Finding the pressure that gives CdGeO3 (R-3c) a wanted mean nearest-neighbour distance

The question here is which pressure gives CdGeO3 (R-3c) a mean nearest-neighbour distance of 1.9443 Å, within 0.0030 Å. We calculate the mean nearest-neighbour distance with PBEsol, using VASP 6.6.1. Only the settings 0, 5, 10 and 20 GPa are open to us for calculations.

At 0 GPa, our first run yields 1.9738 Å. So far the result is too high. We know that pressure usually brings the atoms closer together. This points to 5 GPa, which yields 1.9587 Å.

A straight line through the last two runs reaches the target at about 9.8 GPa. The nearest available setting is 10 GPa, which gives 1.9452 Å. The result falls within the tolerance, so no further run is needed.